The electron affinity across sheets that contain selenium: a search for one value

The task: find, among 11 sheets that contain selenium, a crystal whose electron affinity is 5.85 eV, within 0.05 eV. Each candidate gets its own LDA calculation in GPAW. The structures come from an earlier relaxation with PBE+D3(BJ). The table lists the band gap of every candidate, taken from earlier calculations.

| candidate | form | band gap (eV) |
|---|---|---|
| GeSn2Se6 | 2 layers | 0.172 |
| AgBiP2Se6 | 2 layers | 1.224 |
| HfSn2Se6 | 2 layers | 0.150 |
| GaInSeS | turned 180°, Se over Ga | 0.959 |
| GaSe | turned 180°, Se over Se | 1.492 |
| BiSbTeSe2 | parallel, Se over Te | 0.470 |
| ZrHf3Se4S4 | single layer | 0.498 |
| BiSb3Te4Se2 | 2 layers | 0.352 |
| PtSnSe4 | single layer | 0.790 |
| ZrHf2Se4S2 | 2 layers | 0.321 |
| SnSe2 | 3 layers | 0.525 |

For sheets that contain selenium, earlier results link a larger band gap to a smaller electron affinity in most cases. We let this steer the search.

The first candidate is GaInSeS. It gives 4.92 eV. Since the value lies below the target, we move to a smaller band gap and take GeSn2Se6, at 0.172 eV. It yields 5.60 eV. The result falls short, so we pick HfSn2Se6, whose band gap is smaller at 0.150 eV. We obtain 5.86 eV. The result lies within the tolerance of the target, which makes this the crystal we seek.